The task is to find the pressure that gives Nb5C2N3 (R-3m) a lattice parameter a of 3.1392 Å, to within 0.0010 Å. The lattice parameter a is calculated with SevenNet-l3i5 in SevenNet 0.13.0. The settings open to calculation are 0, 2, 4 and 8 GPa.

A first calculation at 2 GPa gives 3.1462 Å. At this stage the value is too high. Because pressure usually shortens the lattice parameters, the search moves to 8 GPa. The result is 3.1244 Å.

By a linear estimate, the target lies at about 3.9 GPa. The closest setting we can use is 4 GPa, which gives 3.1386 Å. With this result the target is met within the tolerance. In total the search took three runs.